Calculations with r2SCAN+SOC in the unnamed plane-wave code, performed for one candidate at a time, were used to find which of 15 crystals of space group Cmmm has a density of 7.967 g/cm³, within 0.400 g/cm³. For every candidate, the mean atomic mass is available beforehand, as listed below.

\begin{tabular}{lr}
\hline
candidate & mean atomic mass (u) \\
\hline
NbRu & 97 \\
ZrTaCo4Si4 & 62 \\
ZrHfN & 95 \\
V5Si & 47 \\
Sc3InN4 & 38 \\
Zr4CN3 & 52 \\
AlWS4 & 57 \\
Zr3VC4 & 47 \\
Ti4CN3 & 31 \\
ZrHf2N & 116 \\
Hf4CN3 & 96 \\
TaRu & 141 \\
W3Mo & 162 \\
Sc3GaN4 & 33 \\
NbW & 138 \\
\hline
\end{tabular}

Guided by earlier results for crystals of space group Cmmm, candidates were chosen on the basis that a higher mean atomic mass mostly goes with a higher density among them.

Starting with NbW, we obtain a density of 13.699 g/cm³. Being too high, the value calls for a lower mean atomic mass. For ZrTaCo4Si4, with 62 u, the result is 8.020 g/cm³. With this result within the tolerance, the crystal meets the target of 7.967 g/cm³, and no further candidates were examined.